This part asks at which strain along [1-100] under uniaxial stress the density of Ta2N (P-31m) comes to 15.90 g/cm³, with a tolerance of 0.02 g/cm³. To answer this, calculations were run with HSE12 in the unnamed code. No settings other than -2.4, -1.2, 0, +1.2 and +2.4 % can be used in the calculations.

The value at 0 %, the first setting tried, is 15.81 g/cm³. At this stage the value is too low. Since stretching a crystal usually lowers its density, the search moved to -1.2 %, and the calculation there gave 15.90 g/cm³. This result is close enough to the target of 15.90 g/cm³, and the search stops after two runs.